Tuning the uniaxial stress of Mo4TeSe4S3 (Cm) by strain along [010] under uniaxial stress

Which strain along [010] under uniaxial stress gives Mo4TeSe4S3 (Cm) a uniaxial stress of -1.3 GPa, within 0.3 GPa? Runs with PET-MAD-S 1.6+D3(BJ) in UPET settle it. Runs are possible only at the following settings: -1.6, -0.8, +0.8 and +1.6 %.

A run at +1.6 % yields 2.6 GPa. The value so far is too high. Since more stretching needs more tensile stress, the next setting is +0.8 %. It gives 1.3 GPa.

The last two results, joined by a straight line, hit the target at about -0.80 %. A run at -0.8 %, the nearest setting, gives -1.3 GPa. This meets the target of -1.3 GPa within the tolerance, and the search ends after three runs.